The task is to determine the biaxial strain in the (001) plane that brings the volume per atom of Pb2P2O7 (P2_1/c) to 16.9 Å³ within 0.1 Å³. All runs use PBEsol in VASP 6.6.1. Runs are available only at the following settings: 0, +1.5, +3 and +4.5 %.

At +3 %, the first result is 16.4 Å³. The current value is too low. Since stretching a crystal usually gives it more volume, the next run uses +4.5 %. It gives 16.9 Å³. This satisfies the tolerance, so no further runs are needed. Total: two runs.